Tuning Al6NiRh3Ru2 (Pmmm) to a set volume per atom through the share of Ru replaced by Ir

This entry searches for the share of Ru replaced by Ir at which Al6NiRh3Ru2 (Pmmm) has a volume per atom of 13.371 Å³, within 0.005 Å³. All runs use SevenNet-l3i5 in SevenNet. Runs are available only at 0, 25, 50, 75 and 100 %.

The search starts at 75 %. The result is 13.399 Å³. The result is too high. One point does not give a direction. So the next run is at 50 %, giving 13.374 Å³. This is within the tolerance. The search ends.